The question is at which biaxial strain in the (110) plane the density of ZrTiPb2O6 (I4/m) reaches 7.92 g/cm³, within 0.01 g/cm³. Calculations with PET-OMat-S in UPET 0.3.1 answer it. Runs are available only at the following settings: -1, 0, +1 and +2 %.

Run one is at 0 %. It gives 8.02 g/cm³.

The result up to now is too high. The relevant fact is that stretching a crystal usually lowers its density. This points toward +2 %. At +2 % the value is 7.82 g/cm³.

A linear estimate from the last two runs puts the target near +1.0 %. The run is made at +1 %, the closest setting. The result is 7.92 g/cm³.

The tolerance is met. The search is complete after three runs.